## The electron affinity of films that contain antimony: a search for a set value

The task is to find a crystal with an electron affinity of 4.262 eV, within 0.040 eV. There are 12 films that contain antimony to choose from. We calculate them one by one with HSE06+D3(BJ) in VASP. We did not relax the structures again. They had been relaxed with PBEsol before.

Below is the band gap of each candidate, as found in earlier calculations.

```
candidate            crystal structure                    film  band gap (eV)
In2B2SbP3(11-20)                     –  7 Å, Sb at the surface          0.986
In3SbP2(100)                     I-4m2                   6.5 Å          0.655
AlSb(110)                  zinc blende                   6.5 Å          0.292
GaInSb2(100)                    Pmn2_1                   4.4 Å          1.923
Al5Sb2P3(100)                    I-4m2                   4.1 Å          1.925
Al4GaSb5(100)                     Imm2                   8.7 Å          1.271
Zn2Si2Sb2AsP(11-20)                  –   8 Å, P at the surface          0.934
AlGaSbP(11-20)                    P3m1                   8.2 Å          1.845
BiSbTe2S(010)                       Cm                   8.4 Å          0.987
In3Sb2P(010)                      Imm2                   6.7 Å          0.889
Ga3InSbAs3(010)                     Cm                  10.4 Å          1.257
GaInSbP(11-20)                     R3m                   6.4 Å          0.820
```

The band gap helps us here. In earlier results for films that contain antimony, crystals with a larger band gap mostly had a smaller electron affinity. We start with In3SbP2(100). The result is 4.386 eV. This lies above the target. So we move to a larger band gap. GaInSbP(11-20) has 0.820 eV and gives 4.433 eV. This goes against our guide. The result for GaInSbP(11-20) is further from the target. Clearly the band gap does not decide everything. The search goes on. Since the value is too high, we turn to BiSbTe2S(010), with a larger band gap of 0.987 eV. The result is 3.997 eV. A linear estimate through the two most recent results gives a band gap of about 0.885 eV. Of the candidates still available, In3Sb2P(010) lies nearest at 0.889 eV, and its result is 4.276 eV. With this crystal the search is complete.